There are 10 crystals that contain potassium to choose from. We want one with a minimum direct gap of 2.219 eV, give or take 0.200 eV. We calculate one candidate at a time with r2SCAN in GPAW 26.7.0. Before these calculations, the structures had been relaxed with a different method, PBE.

The mean atomic mass of each candidate is already known. It is listed below.

| candidate | structure | mean atomic mass (u) |
|---|---|---|
| K3Cr2AgO8 | P-3m1 | 32.65 |
| K3LiCr2O8 | P-3m1 | 25.44 |
| K2CuAs | Cmcm | 54.17 |
| K8SeS3 | Pm-3m | 40.66 |
| K2TaNbO6 | Fm-3m | 44.80 |
| KBH4 | F-43m | 8.99 |
| K2Au2I3Br3 | Fmm2 | 109.25 |
| K3Sb | P6_3/mmc | 59.76 |
| KF | rock salt | 29.05 |
| K2NbSbO6 | Fm-3m | 38.89 |

Among crystals that contain potassium, a higher mean atomic mass mostly goes with a smaller minimum direct gap. This is known from earlier results. It guided my choice.

We start with K3LiCr2O8. The result is 3.112 eV. This is too high. So we pick a crystal with a higher mean atomic mass: K2NbSbO6, with 38.89 u. It gives 2.617 eV. We draw a straight line through the last two results. It meets the target at a mean atomic mass of about 49.70 u. The nearest remaining crystal is K2CuAs (54.17 u). Its result is 1.494 eV. From the last two results, a straight line suggests a mean atomic mass near 44.31 u. We take K2TaNbO6, whose mean atomic mass is 44.80 u. The result is 2.182 eV. That matches the target of 2.219 eV within the tolerance. The search ends with this crystal.